# Search over pressure for a target mean nearest-neighbour distance of SiGeSn2 (R3m)

The aim was to find the pressure at which the mean nearest-neighbour distance of SiGeSn2 (R3m) reached 2.512 Å, within 0.001 Å. This was answered with r2SCAN calculations in VASP 6.6.1. Only the settings 0, 0.5, 1 and 1.5 GPa were available for the runs.

The search began at 1.5 GPa, which gave 2.500 Å.

The result up to this point was too low, and pressure usually brings the atoms closer together. The search therefore went on with 0.5 GPa, which gave 2.512 Å. With this the target was reached within the tolerance. The search took two runs in total.